This section determines the biaxial strain in the (001) plane required for W2Se3S (Pmn2_1) to reach a density of 9.873 g/cm³ within 0.020 g/cm³. All runs were performed in tblite at the GFN1-xTB level. The runs are restricted to the settings -2.25, -1.5, -0.75 and 0 %.

The first run, at 0 %, gave 9.614 g/cm³.

It is known that stretching a crystal usually lowers its density. Because the current value is too low, -1.5 % was chosen next, and it yielded 9.868 g/cm³. With this result inside the tolerance, the search was concluded after two runs.